### Finding the biaxial strain in the (100) plane that gives WMoS4 (C2/m) a chosen volume per atom

Using PBE+D3(BJ) in VASP 6.6.1, we search for the biaxial strain in the (100) plane that gives WMoS4 (C2/m) a volume per atom of 17.22 Å³, within 0.03 Å³. The choice is limited to -1, -0.5, 0, +0.5 and +1 %, because runs were possible only at these settings.

The first run, at 0 %, gives 17.35 Å³. Up to this point the value was too high. It is known that stretching a crystal usually gives it more volume, so the search moved to -1 % and obtained 17.06 Å³. The last two runs give a linear estimate of about -0.45 %. The nearest setting to this is -0.5 %, where the result is 17.20 Å³. This is within the tolerance, so the search ended after three runs.